Using SCAN in VASP 6.6.1, I search for the biaxial strain in the (100) plane at which the mean nearest-neighbour distance of MgZnO2 (P-4m2) equals 1.956 Å, within 0.001 Å. The settings at which I am able to carry out runs are -2, -1, 0, +1 and +2 %.

A run at 0 % comes first, and it yields 1.964 Å. My result is too high at this point. Since stretching a crystal usually moves its atoms apart, the next setting should be -1 %. It gives 1.956 Å. This is within the tolerance, so the search ends here.